# Selecting from crystals of space group I-4m2 by elastic constant C11

The task is to find which of 15 crystals of space group I-4m2 has an elastic constant C11 of 54.0 GPa, within 9.0 GPa. The elastic constant C11 is calculated for one candidate at a time, with PET-OMat-S in UPET.

Each candidate has already had its volume per atom calculated, and these earlier results are summarised below.

```
candidate,volume per atom (Å³)
GaIn2P3,24.49
AlGa2Sb2P,26.88
AlGa2In2P5,22.96
TaAlGa2,15.98
Fe2CoNi,11.29
Cd5Te2S3,29.91
Zn2HgSe2S,24.59
CoNiB2,7.93
Al3As2P,22.61
Be4CdSe3S2,18.18
Li2CoCuO4,8.64
AlIn2Sb2P,30.88
AlIn2P3,24.37
Mn2HgTe3,33.53
YSc2InN4,12.76
```

For crystals of space group I-4m2, earlier results indicate that the volume per atom and the elastic constant C11 mostly move in opposite directions, with a larger volume per atom going with a lower elastic constant C11. We let this guide the search.

1. The search starts with AlGa2In2P5, for which the result is 128.1 GPa.
2. The value is too high. A larger volume per atom should help, so we take Cd5Te2S3, whose volume per atom is 29.91 Å³, and obtain 71.0 GPa.
3. The linear estimate from the last two results is a volume per atom of roughly 31.98 Å³. Among those left, AlIn2Sb2P, at 30.88 Å³, is nearest, and its calculation gives 88.2 GPa.
4. The result for AlIn2Sb2P moved away from the target, against the rule of thumb, so the volume per atom is not all that counts. The search continues nonetheless. Since the result is above the target, we turn to a crystal with a larger volume per atom, namely Mn2HgTe3 (33.53 Å³). It gives 52.6 GPa.

This crystal satisfies the target of 54.0 GPa, which ends the search.